**The biaxial strain in the (0001) plane required for a chosen density in Tl2SnAs2S6 (P-3)**

The density of Tl2SnAs2S6 (P-3) depends on the biaxial strain in the (0001) plane. We seek the setting that gives 5.341 g/cm³, within 0.010 g/cm³, using calculations with PET-OMAD-S in UPET 0.3.1. The search is restricted to the settings at which runs can be performed, namely -2.4, -1.2, 0, +1.2 and +2.4 %.

The first run, at 0 %, gives 5.268 g/cm³.

Because stretching a crystal usually lowers its density, a result that is too low tells us on which side of the current setting to look. The next run uses −1.2 % and yields 5.335 g/cm³.

The result therefore meets the target within the tolerance. In total, two runs were needed.